## Screening of crystals of four elements for a chosen minimum optical phonon frequency

To find which of 10 crystals of four elements has a minimum optical phonon frequency of 47.7 cm⁻¹ within 4.0 cm⁻¹, I calculated the candidates one by one using UPET at the PET-OMat-S level. Earlier calculations provide the following values of the bulk modulus for the candidates.

\begin{tabular}{lrr}
\hline
candidate & structure & bulk modulus (GPa) \\
\hline
Hg8Te3SeS4 & P3m1 & 40.2 \\
Al2GaSbN2 & P2\_1 & 112.7 \\
Y2ScGaN4 & P-42m & 122.0 \\
Mn2FeCoNi12 & Pmmm & 175.0 \\
Ce2AlCo2As & P4mm & 57.7 \\
Co2NiPdGe4 & Pm & 138.7 \\
LiNd2AgSb4 & P-4m2 & 56.3 \\
Zr2Co2SbAs & R3m & 128.3 \\
LaPb2BiO6 & R-3 & 71.4 \\
Mg2Cd3SeS4 & R3m & 51.8 \\
\hline
\end{tabular}

In earlier results for crystals of four elements, those with a higher bulk modulus mostly had a higher minimum optical phonon frequency. I relied on this when choosing the next candidate.

A first calculation for Al2GaSbN2 gave 96.9 cm⁻¹.

As the result was above the target, the next candidate needed a lower bulk modulus. Ce2AlCo2As, with 57.7 GPa, gave 73.3 cm⁻¹.

The value was too high. Mg2Cd3SeS4 has a lower bulk modulus (51.8 GPa) and gave 29.8 cm⁻¹.

To bring the value up, I chose LiNd2AgSb4, whose bulk modulus is higher at 56.3 GPa. Its result was 48.4 cm⁻¹.

The calculation for LiNd2AgSb4 gave 48.4 cm⁻¹, which meets the target of 47.7 cm⁻¹.